This section describes how I searched 8 crystals of three elements for a longitudinal speed of sound of 7.517 km/s (within 0.200 km/s), computing the longitudinal speed of sound for each candidate in turn with SevenNet-l3i5 in SevenNet 0.13.0.

The table below gives the volume per atom of every candidate, taken from earlier calculations.

```
candidate,structure,volume per atom (Å³)
AlGa5N6,Cm,11.556
YScN2,P4/mmm,13.325
Sc4AlN5,I4/mmm,10.998
Ca3ZnO4,P4/mmm,13.204
Zr4TiO10,R-3m,10.990
Hg7SeS6,R3m,27.607
Cu3Pd3Sn2,Pmm2,15.621
Ta2AlRu3,P4/mmm,15.247
```

I picked the next candidate using a trend seen in earlier results for crystals of three elements, where those with a larger volume per atom mostly have a lower longitudinal speed of sound.

Starting with Cu3Pd3Sn2, I obtain 3.984 km/s.

To raise the result, I turned to Zr4TiO10, which has a smaller volume per atom of 10.990 Å³. Its result is 7.777 km/s.

The last two results, joined by a straight line, point to a volume per atom of about 11.307 Å³. Among those left, AlGa5N6 is closest, at 11.556 Å³. It yields 7.449 km/s.

With this result, the crystal meets the target value 7.517 km/s, and no further candidates were needed.